We look for the biaxial strain in the (001) plane that brings the density of Cu3Au (Cu3Au type) to 12.333 g/cm³, allowing a deviation of 0.010 g/cm³. The runs are PBEsol calculations carried out in GPAW. Here the available settings are -1.6, -0.8, 0, +0.8 and +1.6 %, and results exist for no others.

A first calculation at 0 % yields 12.391 g/cm³. As the value we have is too high, we use the fact that stretching a crystal usually lowers its density to decide where to go next. This points to +1.6 %, for which the calculation gives 12.290 g/cm³.

Taking the last two runs as points on a straight line puts the target at roughly +0.92 %. Running at +0.8 %, as near to that as the settings allow, gives 12.339 g/cm³. The result agrees with 12.333 g/cm³ to within the tolerance, and no further runs are needed.